Among 13 crystals of three elements, which one has a maximum zone-centre phonon frequency without LO shift of 1100.07 cm⁻¹, to within 30.00 cm⁻¹? Candidates are calculated one after the other with LDA in VASP. The mean atomic mass is already known for each candidate and is listed in the following table.

| candidate | structure | mean atomic mass (u) |
|---|---|---|
| InAlSb2 | P-4m2 | 96.3 |
| LiInO2 | P6_3/mmc | 38.4 |
| K4CdP2 | R-3m | 47.2 |
| AlCuAu | half-Heusler | 95.8 |
| Si2GeSn | Pmm2 | 61.9 |
| TaV2W3 | Cmmm | 139.1 |
| LaLuO3 | R-3c | 72.4 |
| TiSnO3 | cubic perovskite | 42.9 |
| KCuTe | P4/nmm | 76.7 |
| BiPS4 | I-4 | 61.4 |
| Mn3RhN | Pm-3m | 56.3 |
| GaPO4 | P3_121 | 27.4 |
| In2Ni3Au | P6/mmm | 100.4 |

Earlier results for crystals of three elements show that those with a higher mean atomic mass mostly have a lower maximum zone-centre phonon frequency without LO shift. This relation is used to guide the choice of candidates. BiPS4 is taken as the first candidate. The calculated maximum zone-centre phonon frequency without LO shift is 523.08 cm⁻¹. Being below the target, this result points to a crystal with a lower mean atomic mass. GaPO4, whose mean atomic mass is 27.4 u, gives 1166.37 cm⁻¹. The straight line through the two latest results reaches the target at a mean atomic mass near 30.9 u. LiInO2, whose mean atomic mass of 38.4 u is the closest among those left, gives 934.25 cm⁻¹. After three runs, the workflow stops with no result in the required range. The selection rule, applied to the values computed so far, indicates a mean atomic mass between 27.4 u and 38.4 u for the wanted crystal. None of the candidates not yet computed lies in this range. The value closest to it is 1166.37 cm⁻¹, obtained for GaPO4.